For RuWO4 (P-42_1m), the biaxial strain in the (001) plane is sought that brings the volume per atom to 10.81 Å³, within 0.02 Å³, using PBEsol calculations in the unnamed plane-wave code. The accessible settings are limited to 0, +1, +2 and +3 %.

The first run, at 0 %, gives 10.70 Å³. The current value is too low, and stretching a crystal usually gives it more volume. This points to +2 % as the next setting. It gives 10.91 Å³. By a linear estimate the target lies at about +1.0 %. The run at +1 %, the nearest setting, gives 10.80 Å³. This matches the target within the tolerance. The search ends here, after three runs.